**Finding the biaxial strain in the (0001) plane that gives LaSb5O12 (R-3m) a chosen band gap**

Problem: find the biaxial strain in the (0001) plane for which the calculated band gap of LaSb5O12 (R-3m) lies within 0.01 eV of 3.14 eV. Method: PBEsol, in VASP. Only the following settings are available for runs: 0, +0.5, +1 and +1.5 %.

A first calculation at +1 % yields 3.10 eV. The value is below the target. With only one run we do not yet know the direction, so we try 0 % and obtain 3.17 eV. Drawing a straight line through the last two results, we expect the target near +0.43 %. We run at +0.5 %, the closest setting available, and obtain 3.14 eV. That is within the tolerance, and the search is complete.